Which strain along [100] under uniaxial stress brings the density of Al3Ga3Sb2As3P (Cm) to 4.638 g/cm³, give or take 0.007 g/cm³? The answer comes from PET-MAD-S 1.6+D3(BJ) calculations in UPET. Results are available for -3, -1.5, 0, +1.5 and +3 %, and nowhere in between.

The first run, at 0 %, gives 4.564 g/cm³. So far the result is too low, and stretching a crystal usually lowers its density. This points to -3 % as the next setting. It gives 4.637 g/cm³. With the target of 4.638 g/cm³ met within the tolerance, the search ends.